This part of the report searches 11 crystals of two elements for one with a density of 6.09 g/cm³, within 0.20 g/cm³, and the density of each candidate is calculated in turn with revPBE+D4 in GPAW 26.7.0. For each candidate, the mean atomic mass is already known, as shown in the table below.

```
candidate	mean atomic mass (u)
PbTe (CsCl type)	167
YSb (rock salt)	105
GaN (wurtzite)	42
BeTe (zinc blende)	68
SiC (wurtzite)	20
SnS2 (CdI2 type)	61
BP (wurtzite)	21
GaF (zinc blende)	44
ZnS (wurtzite)	49
ScAs (rock salt)	60
NbB2 (P6/mmm)	38
```

For crystals of two elements, earlier results indicate that a higher mean atomic mass usually goes together with a higher density. This helped in deciding which candidate to try. The search begins with ScAs, for which the calculation gives 5.02 g/cm³. The result is too low, which points to a higher mean atomic mass. The next candidate is therefore BeTe, with a mean atomic mass of 68 u, and it gives 5.22 g/cm³. This is too low, so the next candidate should have a higher mean atomic mass: YSb, with a mean atomic mass of 105 u, which gives 6.07 g/cm³. This meets the target of 6.09 g/cm³ within the tolerance, so the search ends with this crystal after three runs.